**The mean nearest-neighbour distance across crystals that contain tin: locating a target value**

For 10 crystals that contain tin, the mean nearest-neighbour distance is computed candidate by candidate with SevenNet-0 in SevenNet 0.13.0 until one reaches 2.2309 Å within 0.0300 Å. The following table lists the known mean atomic mass of each candidate.

```
candidate	structure	mean atomic mass (u)
Si2GeSn3Se12	P1	79.6
MnSnBi2O6	Cm	68.8
Hf3SnO8	Immm	65.2
Si3SnO8	R3m	27.6
VSn3O8	Immm	44.6
TiSnO4	P-3m1	38.4
SnSe2	Fd-3m	92.2
HfSnO4	P4/mmm	60.2
ZrHfSnPbO6	F-43m	69.2
Ni3Ag3Sn2	Pmm2	92.1
```

Candidates are ordered using a trend found earlier for crystals that contain tin, in which a higher mean atomic mass mostly goes with a larger mean nearest-neighbour distance.

Initial candidate: SnSe2, with 2.7502 Å. Since the result is too high, the next candidate has a lower mean atomic mass. HfSnO4, with 60.2 u, gives 2.2168 Å. With this result, the crystal matching the target of 2.2309 Å is found.